The task in this exercise is to find the pressure that brings the mean nearest-neighbour distance of NiRuSi4 (R-3m) to 2.36 Å, to within 0.01 Å, using PBE as implemented in CP2K 2026.2. Calculations are available only at the following settings: 0, 3, 6 and 12 GPa.

We begin at 6 GPa and obtain 2.34 Å. So far the result is too low. We know that pressure usually brings the atoms closer together. Following that, the next run uses 0 GPa and yields 2.38 Å. The linear estimate from the last two runs is about 3.0 GPa. Taking the nearest setting, 3 GPa, we find 2.36 Å. With this result inside the tolerance, the search ends after three runs.